We looked among 12 crystals that contain tin for one whose density came to 6.82 g/cm³, within 0.20 g/cm³, calculating one candidate after another with LDA in SIESTA 5.4.2. The table gives the mean atomic mass of each candidate, known in advance.

| candidate | structure | mean atomic mass (u) |
|---|---|---|
| MgSnO2 | I4mm | 43.8 |
| AlSn2 | I4/mmm | 88.1 |
| Sn4Se5S3 | P3m1 | 80.5 |
| Si6GeSn | R3m | 45.0 |
| TiSnSe4 | P2_1/m | 80.4 |
| SnAs | rock salt | 96.8 |
| SnC | zinc blende | 65.4 |
| Sn2TeSe | R-3m | 111.0 |
| SnPb4TeSe4 | R3m | 139.1 |
| Au2PdSn | Heusler | 154.8 |
| SnSe2 | Fd-3m | 92.2 |
| LiMgAuSn | F-43m | 86.7 |

The choice of candidates drew on a pattern seen earlier in crystals that contain tin: where the mean atomic mass was higher, the density was mostly higher as well.

1. First came AlSn2, and its density turned out to be 6.37 g/cm³.
2. The value was too low, pointing to a higher mean atomic mass. The next candidate, SnSe2 with 92.2 u, gave 5.96 g/cm³.
3. The result for SnSe2 moved away from the target, against the rule of thumb, so the mean atomic mass was not all that counted. The search went on. With the result too low, the next pick was SnAs, whose mean atomic mass was higher at 96.8 u. It gave 6.90 g/cm³.

This was the crystal in question, since its value lay within the tolerance of the target.